### Finding the pressure that gives PbSb2O6 (P-31m) the wanted volume per atom

We seek the pressure at which PbSb2O6 (P-31m) attains a volume per atom of 13.9 Å³ to within 0.1 Å³, determining it through PBEsol calculations in VASP 6.6.1. It should be kept in mind that the available settings are limited to 0, 3, 6 and 12 GPa.

The search begins at 12 GPa, where the result is 13.2 Å³.

The result so far was too low, and since pressure lowers the volume per atom, the next run used 6 GPa, which gave 13.9 Å³.

The result is therefore close enough to the target, and the search concluded after two runs.